Choice of pressure for a target mean nearest-neighbour distance in MnMoN2 (P-6m2)

At what pressure does MnMoN2 (P-6m2) have a mean nearest-neighbour distance of 2.0430 Å, to within 0.0010 Å? I find out with calculations in the unnamed code, using PBEsol. For this question I am restricted to runs at 0, 3, 6, 9 and 12 GPa.

A first calculation at 0 GPa yields 2.0687 Å. So far the result is too high. It is known that pressure usually brings the atoms closer together. This points me to 3 GPa, and that run gives 2.0619 Å.

A straight line through the last two runs reaches the target at about 11.3 GPa. The nearest setting available is 12 GPa, which gives 2.0434 Å. This meets the target of 2.0430 Å within the tolerance, so no further run is needed.